The aim is to find the pressure at which the change in volume per atom of AlIr (CsCl type) reaches −3.22 %, within 0.10 %. This is determined with PBE calculations in VASP. Runs are available at 2, 4, 6 and 8 GPa and at no intermediate or further settings.

At 2 GPa, the first calculation gives −0.85 %. With the first run at the edge of the range giving too high a value, the search could only move in one direction. 4 GPa was therefore used next and gave −1.65 %. From the last two runs, a linear estimate gives roughly 7.9 GPa. The next run is therefore at 8 GPa, the nearest possible setting, and gives −3.17 %. This is within the tolerance, so the search ends after three runs.